Searching crystals that contain selenium for a wanted band gap

Which of 12 crystals that contain selenium has a band gap of 1.493 eV, within 0.100 eV? We calculate the band gap for one candidate at a time, with r2SCAN+D4 in VASP. The structures used here come from an earlier relaxation with PBEsol, a different method. This table lists the known mean atomic mass of each candidate.

| candidate | structure | mean atomic mass (u) |
|---|---|---|
| Cd2TeSe | Pmc2_1 | 108 |
| Be8SeS7 | F-43m | 23 |
| NaSbSeO | R3m | 60 |
| Zn2Cd5Se6S | R3m | 86 |
| BeSe | zinc blende | 44 |
| Hg5TeSe4 | I-4m2 | 145 |
| Cd3Se3O10 | P2_1 | 46 |
| Zn2Cd3TeSeS3 | P1 | 77 |
| BiSb3Te4Se2 | Cm | 124 |
| MgHg2SeS2 | P3m1 | 95 |
| La4Cu2AgAuSe8 | P2 | 101 |
| Zn5SeS4 | R3m | 53 |

In earlier results for crystals that contain selenium, the band gap mostly falls as the mean atomic mass rises, so a higher mean atomic mass points to a smaller band gap. This guides our choice. Candidate one is Hg5TeSe4, and its band gap is 0.000 eV. Since the value is too low, the next candidate has a lower mean atomic mass: La4Cu2AgAuSe8 with 101 u, giving 1.268 eV. A straight line through the last two results puts the target at a mean atomic mass of about 93 u. Of the crystals left, MgHg2SeS2 (95 u) comes nearest, and it gives 0.250 eV. The rule of thumb fails for MgHg2SeS2: its result moved away from the target. The mean atomic mass is not the whole story, so we go on. Since the value is too low, the next candidate has a lower mean atomic mass: Zn5SeS4 with 53 u, giving 2.239 eV. Draw a straight line through the last two results: it reaches the target at a mean atomic mass of about 69 u. Among those left, Zn2Cd3TeSeS3 with 77 u is nearest. Its result is 1.377 eV. This lies below the target. A crystal with a lower mean atomic mass comes next, namely NaSbSeO (60 u), and the result is 1.562 eV. This crystal meets the target within the tolerance, and the search ends after six runs.